**Screening iodine-doped crystals for a target substitution energy**

Using UPET 0.3.1 with PET-OMAD-S, we screen 9 iodine-doped crystals one by one for a substitution energy of 1.621 eV within 0.060 eV.

The distance to the site's neighbours of each candidate is known from earlier calculations, as listed below.

| candidate | crystal structure | defect | mean distance to neighbours (Å) |
|---|---|---|---|
| Cd2SeS | P4/mmm | I-doped, cell of 32 atoms | 3.0002 |
| Li2Mg3As2Se | P4/mmm | I-doped, cell of 32 atoms | 2.8787 |
| PdTe | NiAs type | I-doped, cell of 32 atoms | 2.8620 |
| TiSe | NiAs type | I-doped, cell of 36 atoms | 2.7336 |
| Zn2Cd4Se3S3 | P3m1 | I-doped, cell of 36 atoms | 2.9613 |
| HfSeS | – | I-doped, sheet, cell of 27 atoms | 2.9817 |
| Cu3Se2 | Cmm2 | I-doped, cell of 30 atoms | 2.8404 |
| In2GeTe4 | – | I-doped, sheet, cell of 28 atoms | 3.0559 |
| ZnS | zinc blende | I-doped, cell of 32 atoms | 2.7139 |

The choice is guided by earlier results for iodine-doped crystals: those with a larger distance to the site's neighbours mostly have a lower substitution energy. The calculation begins with I-doped Cd2SeS and yields 0.104 eV. The result falls short of the target. Next is I-doped Cu3Se2, with a smaller distance to the site's neighbours of 2.8404 Å, which yields 0.375 eV. Too low. A smaller distance to the site's neighbours is needed, so I-doped ZnS (distance to the site's neighbours 2.7139 Å) is calculated, giving 1.601 eV. With this result, the crystal matching 1.621 eV is found.